The target is a mean nearest-neighbour distance of 1.914 Å for ScAlGa2N4 (Pm), with a tolerance of 0.001 Å. The setting varied is the pressure. Each run uses PET-OMAD-S+D3(BJ) in UPET. Calculations are available only at 0, 2, 4 and 6 GPa.

Run 1 is at 0 GPa and gives 1.921 Å. A result that is too high calls for a change of setting. The change is chosen because pressure usually brings the atoms closer together. 4 GPa is taken next. It yields 1.908 Å. A straight line through the last two runs reaches the target at about 2.2 GPa. The nearest available setting is 2 GPa. It gives 1.914 Å. The target of 1.914 Å is reached within the tolerance. The search ends after three runs.

Below, each run appears as one row. The rows follow the order in which the runs were made.

```
pressure (GPa)  mean nearest-neighbour distance (Å)
0                                             1.921
4                                             1.908
2                                             1.914
```